Target: a density of states near the Fermi level of 0.23 states/eV per atom (tolerance 0.02 states/eV per atom) for HfMoN2 (P-6m2), adjusted through the thickness of a film with (11-20) faces. Method: PBE, CP2K 2026.2. The structures used in these calculations had previously been relaxed with PBEsol. Calculations are available only at 5.4, 7.2, 9 and 10.8 Å.

The search starts at 7.2 Å, with a result of 0.32 states/eV per atom.

Since the result exceeds the target and one run does not indicate the direction, a second calculation was made at 9 Å. It yields 0.55 states/eV per atom.

The last step went in the wrong direction, so the next run was made on the other side, at 5.4 Å. It gives 0.24 states/eV per atom.

This value lies within the tolerance of the target, and the search stops here.